# A wanted Young's modulus among crystals of four elements

We calculate the Young's modulus of 15 crystals of four elements one after another, with PET-MAD-S 1.6 in UPET, until one lands within 10.0 GPa of 273.6 GPa. Each candidate already has a calculated volume per atom. The values are these:

| candidate | volume per atom (Å³) |
|---|---|
| BaLiGaF6 (P312) | 14.53 |
| Li4Mg8Ga3Ag (Pm-3m) | 17.99 |
| ScHfW2Mo2 (Imm2) | 18.20 |
| Si2GeSnO8 (C2/m) | 9.18 |
| Rb3KZnP2 (R3m) | 37.23 |
| GaAgTeSe (P3m1) | 28.28 |
| Pb6TeSe2S3 (C2/m) | 29.27 |
| NaSr2SiBr (P4mm) | 42.90 |
| AlIn2SbP2 (Imm2) | 26.73 |
| WMoSiGe3 (Amm2) | 14.57 |
| Ga3Au2Ir2Sn3 (Pm) | 19.60 |
| Cs2NaSbCl6 (Fm-3m) | 31.34 |
| ZrAg2WO6 (R-3) | 12.32 |
| SrAgSeCl (P4/nmm) | 24.49 |
| K2CaMgF6 (Fm-3m) | 14.66 |

In crystals of four elements, a larger volume per atom usually comes with a lower Young's modulus, according to earlier results. The search relies on this.

The candidate Pb6TeSe2S3 goes first and gives 55.6 GPa. That is too low, so the next candidate has a smaller volume per atom: ZrAg2WO6, at 12.32 Å³. It gives 188.3 GPa. The result stays under the target. The next candidate, Si2GeSnO8, has a smaller volume per atom (9.18 Å³) and gives 392.6 GPa. No candidate is left to try in the range that matters. The rule guiding the search, together with the results so far, puts the volume per atom of the wanted crystal between 9.18 Å³ and 12.32 Å³. The closest value so far is 188.3 GPa, for ZrAg2WO6. The search ends here.